Calculations with PET-OMAD-S in UPET 0.3.1 determine at which biaxial strain in the (001) plane the in-plane stress of ZnIn2Te4 (I-4) comes to 0.19 GPa within 0.04 GPa. The available settings are limited to -1, -0.5, +0.5 and +1 %.

At +1 %, the first calculation yields 0.42 GPa. The current value is too high. Since more stretching needs more tensile stress, the next run uses -0.5 % and gives -0.21 GPa.

A linear estimate from the last two runs places the target near +0.45 %. We run the closest available setting, +0.5 %, and obtain 0.20 GPa. This satisfies the tolerance, and the search concludes.

The table that follows gives each run described above, in chronological order.

```
strain (%),in-plane stress (GPa)
1,0.42
-0.5,-0.21
0.5,0.20
```